We look for a volume per atom of 13.11 Å³, within 0.30 Å³, among 12 crystals of space group P-6m2. Each candidate is calculated in turn with PBEsol in VASP 6.6.1. The table below gives the known mean atomic mass of each candidate.

\begin{tabular}{lr}
\hline
candidate & mean atomic mass (u) \\
\hline
AlNi4Si & 48.3 \\
Ti6VSiC4 & 34.5 \\
InPS2 & 52.5 \\
Zr2GeO3 & 50.5 \\
BaCaO2 & 52.4 \\
AlW6SiC4 & 100.5 \\
LaAlSi & 64.7 \\
NiRu5 & 94.0 \\
Ga2CuSiN4 & 35.9 \\
Zr4AlInN2 & 66.8 \\
Os7Re & 189.7 \\
V3N & 41.7 \\
\hline
\end{tabular}

For crystals of space group P-6m2, earlier results suggest that mean atomic mass and volume per atom rise together: a higher mean atomic mass usually means a larger volume per atom. This is how the candidates are chosen.

1. The first candidate is AlNi4Si, with a volume per atom of 10.92 Å³.
2. The value falls short, so the next choice is Zr4AlInN2, with a higher mean atomic mass of 66.8 u. It comes out at 16.58 Å³.
3. Through the last two results a straight line suggests a mean atomic mass near 55.5 u. InPS2, at 52.5 u, is the nearest of the remaining candidates and gives 19.62 Å³.
4. For InPS2 the value went the wrong way. This shows that mean atomic mass is only a rough guide, and the search continues. Since the value lies above the target, we take Zr2GeO3, whose mean atomic mass is lower at 50.5 u. Its result is 13.24 Å³.

The result is within the tolerance. This is the crystal we were searching for.